Take Mg3CdF8 (Cmmm). We change its biaxial strain in the (100) plane until the minimum direct gap is 5.11 eV, within 0.02 eV. The calculations are PBEsol, done in VASP 6.6.1. There are runs at -1.5, 0, +1.5 and +3 %. Those are the only settings we can use.

First try: 0 %. That gives 5.24 eV. That is too high. One run does not tell us which way to go, so we try -1.5 %. It gives 5.27 eV. The value moved away from the target. We switch direction and run at +3 %. That gives 4.95 eV. Now the target is caught between 0 % and +3 %. We run at +1.5 %. The result is 5.10 eV. This is close enough to 5.11 eV. We are done, after four runs.